Target shear modulus within crystals that contain molybdenum

Goal: find which of 16 crystals that contain molybdenum has a shear modulus of 178.7 GPa, within 6.0 GPa. We calculate the shear modulus one candidate at a time with PBEsol in the unnamed code.

For a start, here is the formation energy of each candidate from earlier calculations.

| candidate | structure | formation energy (eV/atom) |
|---|---|---|
| Mo6C5 | C2/m | -0.04 |
| Ti4MoN5 | C2/m | -1.63 |
| Nb2MoCN2 | I4/mmm | -0.74 |
| Nb5WMo4 | P4/mmm | -0.11 |
| Nb2Mo2CN3 | P3m1 | -0.78 |
| WMoSi4 | Imma | -0.53 |
| VMoC2 | R3m | 0.29 |
| NaMoSO | R3m | -1.18 |
| Li5MoAs2N | P4/mmm | -0.50 |
| TiMo3 | Pm-3n | 0.00 |
| Ti3MoN4 | Pmmm | -1.53 |
| TiIr2Mo5 | P-4m2 | -0.24 |
| TaRuWMo | F-43m | -0.09 |
| TiMo3N2 | Imm2 | -0.73 |
| HfMoSi | Fmmm | -0.54 |
| MoSn2 | I4/mmm | 0.04 |

For crystals that contain molybdenum, past results show formation energy and shear modulus mostly moving in opposite directions: a higher formation energy, a lower shear modulus. That steers the search.

1. We started with Nb2MoCN2. Its shear modulus comes out at 153.7 GPa.
2. Too low, so we chose NaMoSO, with a lower formation energy of -1.18 eV/atom. It gives 56.0 GPa.
3. Not what the rule of thumb predicted: NaMoSO is further off. Formation energy isn't everything here. On to the next. Since the value was too low, I went for Ti4MoN5, with a lower formation energy of -1.63 eV/atom. It came out at 176.4 GPa.

That settles it: this is the crystal we were looking for.